Target: a maximum zone-centre phonon frequency without LO shift of 251.28 cm⁻¹ ± 2.00 cm⁻¹ for GaAs (wurtzite). The setting varied is pressure, and each run is a GFN1-xTB calculation in tblite 0.8.0. The available settings are limited to 0, 1.5, 3, 4.5 and 6 GPa.

Starting at 0 GPa, the value obtained is 216.01 cm⁻¹.
An undershoot at the very first run, which used the outermost setting, leaves a single direction open. Moving one step in that direction, to 3 GPa, gives 237.32 cm⁻¹.
A straight line through the last two runs reaches the target at about 5.0 GPa. The nearest available setting is 4.5 GPa, which gives 246.73 cm⁻¹.
The change was in the right sense but insufficient, so 6 GPa is tried, with a result of 255.58 cm⁻¹.
The settings 4.5 GPa and 6 GPa are adjacent, and their results bracket 251.28 cm⁻¹. Neither is close enough, so no setting is accepted. The nearest result is 255.58 cm⁻¹, from 6 GPa, and a straight line between the two points crosses the target at about 5.3 GPa.

Below is a complete list of the runs described in this section, in chronological order.

```json
[
  {"pressure (GPa)": 0, "max. phonon at Γ, no LO shift (cm⁻¹)": 216.01},
  {"pressure (GPa)": 3, "max. phonon at Γ, no LO shift (cm⁻¹)": 237.32},
  {"pressure (GPa)": 4.5, "max. phonon at Γ, no LO shift (cm⁻¹)": 246.73},
  {"pressure (GPa)": 6, "max. phonon at Γ, no LO shift (cm⁻¹)": 255.58}
]
```